On the pressure required for a prescribed mean nearest-neighbour distance of MgZn3S4 (Pm-3m)

The question addressed here is at which pressure the mean nearest-neighbour distance of MgZn3S4 (Pm-3m) reaches 2.508 Å, within 0.004 Å. It is answered by PBEsol calculations in VASP. Within the present scheme, calculations are possible exclusively at 0, 2.5, 5, 7.5 and 10 GPa.

The initial run is made at 5 GPa and yields 2.490 Å. The current value is too low. It is known that pressure usually brings the atoms closer together. The search therefore moves to 2.5 GPa, which yields 2.510 Å.

With this result inside the tolerance, the search ends. The setting at which the value would be exactly 2.508 Å is estimated by interpolation as about 2.75 GPa.